The aim is to find the pressure at which TiSiO4 (R-3m) has a density of 1.948 g/cm³ to within 0.006 g/cm³. Each run is a PBE calculation in VASP 6.6.1. The accessible settings are limited to 0, 2, 4 and 8 GPa.

We start at 0 GPa and obtain 1.882 g/cm³. Because pressure raises the density, a value that is too low points to 2 GPa as the next setting. That run gives 1.916 g/cm³.

By a linear estimate, the target lies at about 3.9 GPa. The next run uses 4 GPa, the nearest available, and gives 1.948 g/cm³. With the result this close to 1.948 g/cm³, within the tolerance, no further runs are needed. The search took three runs.